At which biaxial strain in its plane does the band gap of Ge2TeSe (single layer) come to 0.786 eV, within 0.007 eV? I answered this with calculations using LDA in GPAW. All calculations used structures that had previously been relaxed with r2SCAN+rVV10. Only 0, +0.5, +1 and +2 % can be used as settings.

The first run, at 0 %, gives 0.651 eV.

The value from the first run, taken at an end of the range, was too low. The settings left to try all lie on the same side of it. Of these, +0.5 % is next, with a result of 0.715 eV.

Drawing a straight line through the two most recent results puts the target at roughly +1.05 %. The nearest setting I can use is +1 %. It gives 0.731 eV.

That moved the result toward the target without reaching it, so the next run was further along, at +2 %. It yields 0.788 eV.

That is close enough to the target of 0.786 eV, and no further runs were needed.

An interpolation between the runs places exactly 0.786 eV at about +1.965 %.